**Finding the biaxial strain in the (001) plane that gives CaF2 (fluorite) a chosen band gap**

We want to find the biaxial strain in the (001) plane at which CaF2 (fluorite) has a band gap of 6.594 eV, give or take 0.020 eV. To do so, we run calculations with LDA in Elk 10.4.9. The atomic positions and cell shapes come from an earlier relaxation with PBE, a different method from the one used for the values themselves. The calculations can only be carried out at a fixed set of settings, namely -1, 0, +1 and +2 %.

A first calculation at 0 % yields 6.742 eV. Since the result lies above the target and one run says nothing about the trend, a second run follows at −1 %. The result is 6.791 eV. The result went in the wrong direction, so the search switches to the other side, at +2 %, which gives 6.449 eV. Drawing a straight line through the two most recent results points to about +0.7 %. We take the closest setting, +1 %, and get 6.598 eV. The target of 6.594 eV has now been reached closely enough, and the search finishes after four runs.